Searching crystals that contain tin for a wanted mean nearest-neighbour distance

Which of 11 crystals that contain tin has a mean nearest-neighbour distance of 1.9639 Å, within 0.0400 Å? I calculated the mean nearest-neighbour distance for one candidate at a time, using LDA in CP2K 2026.2. The mean atomic mass of each candidate is already known and is listed below.

```
candidate	mean atomic mass (u)
LaTiSnO6 (I-4)	45
CaCuSnO3 (P4mm)	45
GeSn3Te4 (R3m)	117
ZnSnSeS (R3m)	74
Zn2Sn2TeSe3 (P4/mmm)	92
SiSn3 (P-4m2)	96
Ge2Sn (C2/m)	88
Zn2SnSeS2 (Imm2)	65
Mg6ZnSn (P4/mmm)	41
SnPbTe2 (Pmm2)	145
In4SiSnO10 (Amm2)	48
```

In earlier results for crystals that contain tin, the mean nearest-neighbour distance was mostly larger where the mean atomic mass was higher. I took this as the guide for the search.

For GeSn3Te4, the first candidate, the result is 2.9334 Å.

The value is too high, so a lower mean atomic mass is needed. LaTiSnO6, at 45 u, gives 1.9883 Å.

That meets the target of 1.9639 Å, and the search stops after two runs.